On the uniaxial strain along z required for a given volume per atom of AgCl (rock salt)

This section seeks the uniaxial strain along z that brings the volume per atom of AgCl (rock salt) to 21.44 Å³ within 0.05 Å³, using a series of PBE calculations in the unnamed plane-wave code. The set of settings at which calculations were possible is limited to -3, -2.5, -2, -1.5, -1, 0, +0.5, +1, +1.5, +2, +2.5 and +3 %.

A first run is made at 0 %, giving 22.09 Å³.

The search has so far produced a value that is too high. As stretching a crystal usually gives it more volume, the next run is made at -1 %, which returns 21.87 Å³.

On a linear estimate from the last two points, the target should be reached at roughly -2.95 %. At -3 %, the nearest setting available, the calculation gives 21.42 Å³.

The target is thus reached within the tolerance, and the search ends here.